# Setting the extinction coefficient at 193 nm of TiSe5 (Cmcm) by variation of biaxial strain in the (010) plane

Target for this series: an extinction coefficient at 193 nm of 1.269 for TiSe5 (Cmcm), within 0.002, by adjusting the biaxial strain in the (010) plane. Calculations are done with rev-vdW-DF2 in VASP 6.6.1. No settings other than -1.2, 0, +1.2 and +2.4 % could be computed in this series.

The first run, at 0 %, gave 1.293.

As the value is too high and the direction is not yet known, a second point was calculated at +2.4 %. The result was 1.268. This result falls within the accepted tolerance around the target of 1.269. No further setting was tested.